Search for the pressure that gives ZnSnB4 (Pmmm) a target lattice parameter a

At which pressure does ZnSnB4 (Pmmm) have a lattice parameter a of 3.092 Å? A deviation of up to 0.004 Å is accepted. The search uses optB88-vdW calculations run in VASP. The set of accessible settings is limited to 0, 4, 8 and 16 GPa.

Run 1: 0 GPa. Result: 3.114 Å.

The last result was too high. It follows from physics that pressure usually shortens the lattice parameters. The search accordingly proceeds to 4 GPa. The run gives 3.092 Å. This matches the target of 3.092 Å closely enough. The search ends.